## Finding the strain along [100] under uniaxial stress that gives FeCo2Ni (P4/mmm) a chosen volume per atom

The aim here is a volume per atom of 10.138 Å³ for FeCo2Ni (P4/mmm), to within 0.004 Å³, by adjusting the strain along [100] under uniaxial stress. Each trial is a calculation with LDA in the unnamed plane-wave code. It helps to keep in mind that the calculations cover just -2, -1, 0, +1 and +2 %, and nothing beyond these settings.

The search opens at 0 %, with a result of 10.158 Å³.

The value so far is too high. Since stretching a crystal usually gives it more volume, the next setting to try is -1 %, on the side this points to. It gives 10.139 Å³. That result lies within the tolerance, and the search ends here, after two runs.